Which of 12 crystals of space group I4/mmm has a volume per atom of 29.895 Å³, within 0.700 Å³? We calculate the volume per atom for one candidate at a time with PBE in VASP. Candidates and their known mean atomic mass:

| candidate | mean atomic mass (u) |
|---|---|
| SmCr4Cd8 | 96.7 |
| Co2NiCu | 60.0 |
| TaGe2 | 108.7 |
| TaCr2W2 | 130.5 |
| Ho2Co4Cu2P5 | 65.2 |
| ZrAl8Fe4 | 40.8 |
| GaPb4 | 179.7 |
| Co2PdPt | 104.8 |
| Ca3Cd8Co4 | 83.7 |
| LiCu2 | 44.7 |
| Zr2HfO6 | 50.8 |
| Pb4As | 180.7 |

Among crystals of space group I4/mmm, a higher mean atomic mass mostly goes with a larger volume per atom. Earlier results show this, and the search uses it.

The first candidate is Co2NiCu. Its volume per atom comes out as 11.166 Å³. This falls short. The next candidate, Pb4As, has a higher mean atomic mass of 180.7 u. Its result is 29.908 Å³. This crystal is the match. The search took two runs.